The task: find among 11 crystals that contain silicon one whose effective hole mass is 2.56 mₑ, within 0.10 mₑ. I worked through the candidates one at a time with PBEsol in VASP 6.6.1.

For each candidate, the minimum direct gap is known from earlier calculations. Here are the values.

| candidate | structure | minimum direct gap (eV) |
|---|---|---|
| Si3Ge7 | Imm2 | 0.8 |
| HfSi3O8 | Immm | 3.5 |
| HfSiO4 | I-4m2 | 4.1 |
| Ba3Si2 | P4_32_12 | 0.4 |
| LuYSi2O7 | C2/c | 4.7 |
| TaInSi2O8 | I-4m2 | 4.0 |
| SiPb6O8 | F-43m | 2.3 |
| Hf2SiSnO8 | Cmm2 | 2.9 |
| ZrSi2GeO8 | P-1 | 2.5 |
| Y2Si2O7 | P2_1/m | 5.3 |
| Zr5SiN8 | F-43m | 0.9 |

Earlier results for crystals that contain silicon show that those with a larger minimum direct gap mostly have a larger effective hole mass, and I used this to guide my choice.

The first candidate is Si3Ge7, and its effective hole mass comes out as 0.10 mₑ. The result is below the target, so I picked HfSi3O8, whose minimum direct gap is larger at 3.5 eV. It gives 1.53 mₑ. Falling short of the target, I turned to a crystal with a larger minimum direct gap, LuYSi2O7 at 4.7 eV. It gives 2.59 mₑ. So this is the crystal the search was meant to find.